Calculations with Stillinger-Weber in LAMMPS are carried out at several values of the share of Cd replaced by Hg until the lattice parameter a of CdS (wurtzite) lies within 0.001 Å of 4.125 Å. Runs can be performed only at 0, 25, 50, 75 and 100 %.

The search begins at 50 %, which gives 4.133 Å.

With the value too high and only one run available, the direction is unknown, and a second run at 0 % returns 4.125 Å.

This falls within the tolerance of the target, so the search ends.